Target: a lattice parameter a of 6.2356 Å for YNiSb (half-Heusler), within 0.0050 Å. Variable: pressure. Method: PBEsol in SIESTA. The calculations can be done at 0, 1.5, 3 and 4.5 GPa and at no other setting.

First run: 0 GPa, giving 6.2798 Å.

Because pressure usually shortens the lattice parameters and the current value is too high, the next setting to try is 1.5 GPa. This yields 6.2501 Å.

The step was in the right direction. It was too small. At 3 GPa the value is 6.2230 Å.

The search ends without a match. The target 6.2356 Å falls between the results for 1.5 GPa and 3 GPa, two neighbouring settings. Neither lies within the tolerance. 3 GPa comes closest, at 6.2230 Å. Linear interpolation puts the target near 2.3 GPa.